The aim was to find which of 9 crystals that contain oxygen had a density of 5.06 g/cm³, within 0.10 g/cm³. The density was calculated for one candidate at a time with MACE-MPA-0 in MACE.

Known values of mean atomic mass for the candidates are listed below.

| candidate | structure | mean atomic mass (u) |
|---|---|---|
| Be3CuO4 | Amm2 | 19.32 |
| LaY3O6 | Pm | 50.16 |
| Sr2TiIrO6 | P4/mmm | 51.13 |
| Si3GeO8 | R3m | 23.74 |
| Ir2RuWO8 | Cmmm | 66.45 |
| Y2O3 | R-3c | 45.16 |
| ZnCdO2 | P4/mmm | 52.45 |
| LaScIn2O6 | R32 | 50.95 |
| BaSr2O3 | P-3m1 | 60.09 |

Earlier results for crystals that contain oxygen showed that those with a higher mean atomic mass mostly had a higher density. This guided the choice of candidates.

First, LaY3O6 was calculated, giving 5.70 g/cm³. Since the value was too high, Y2O3 was calculated next, as its mean atomic mass of 45.16 u was lower. The result was 5.02 g/cm³. The value was within the tolerance, so this crystal was taken as the result of the search.